PBE calculations in GPAW 26.7.0, one candidate at a time, seek an effective electron mass of 0.11 mₑ (within 0.01 mₑ) among 16 crystals of space group P4/mmm that contain chlorine.

Earlier calculations give the following values of minimum direct gap for the candidates:

| candidate | minimum direct gap (eV) |
|---|---|
| Cs3K2Cl5 | 4.93 |
| CsPbBrCl2 | 1.81 |
| NaAgCl2 | 3.23 |
| SrMgCl4 | 3.25 |
| Cs3Tl2Cl5 | 3.69 |
| LiAgCl2 | 3.50 |
| K2SnPbCl6 | 1.33 |
| Na5ICl4 | 2.85 |
| NaSnBr2Cl | 0.47 |
| K2SrSnCl6 | 1.70 |
| Cs2SnPbCl6 | 1.41 |
| Cs3Ag2Cl5 | 2.37 |
| Cs2GePbCl6 | 1.36 |
| NaLiCl2 | 5.43 |
| CsPbBr2Cl | 1.76 |
| Tl2ICl | 1.93 |

Earlier results for crystals of space group P4/mmm that contain chlorine show that a larger minimum direct gap mostly goes with a larger effective electron mass. This guides the choice among the candidates. The first candidate is NaLiCl2, with an effective electron mass of 0.43 mₑ. Too high. Next is K2SnPbCl6, whose minimum direct gap is smaller at 1.33 eV, giving 0.24 mₑ. Too high, hence a smaller minimum direct gap. NaSnBr2Cl, at 0.47 eV, gives 0.11 mₑ. This crystal meets the target 0.11 mₑ within the tolerance and ends the search after three runs.